Among 10 crystals of space group R-3m, one with a band gap of 0.8 eV (tolerance 0.1 eV) is sought. Each candidate is calculated in turn at the SCAN level in VASP 6.6.1. The input structures were relaxed with PBEsol prior to this work.

The mean atomic mass of each candidate is already known and is listed below.

\begin{tabular}{lr}
\hline
candidate & mean atomic mass (u) \\
\hline
Sc6InN7 & 34.47 \\
NiCu4 & 62.58 \\
NaFeO2 & 27.71 \\
Sc3Al2N5 & 25.89 \\
Mg6As3P & 40.16 \\
DyScTe2 & 115.66 \\
NaInO2 & 42.45 \\
Zr4TiN5 & 48.28 \\
LuScTe2 & 118.78 \\
Ta4MoC5 & 87.98 \\
\hline
\end{tabular}

Earlier results show that band gaps of crystals of space group R-3m mostly fall as their mean atomic masses rise. The choice of candidates follows this.

For Ta4MoC5, the first candidate, the calculated band gap is 0.0 eV.

Since the value is below the target, Zr4TiN5 is chosen next for its lower mean atomic mass of 48.28 u. It yields 0.0 eV.

Below target. Next is Sc3Al2N5, with a lower mean atomic mass (25.89 u). Result: 0.9 eV.

The crystal therefore matches the target, and no further candidates are needed.